To find the share of Ge replaced by Si at which the volume per atom of GePbCl6 (P312) is 30.06 Å³, within 0.04 Å³, I ran a series of calculations with PBE+D3(BJ) in VASP 6.6.1. The settings open to us are 0, 33.3, 66.7 and 100 %, and no other values can be run.

My starting point was 100 %, and the result there was 29.60 Å³. With the first run at the very end of the range and its value too low, there was just one direction left to go. 66.7 % came next and gave 29.85 Å³.

From a linear estimate based on the last two runs, the target should lie near 39 %, so I went to the nearest available setting, 33.3 %, and got 30.09 Å³. Since this lies within the tolerance, the search was complete after three runs.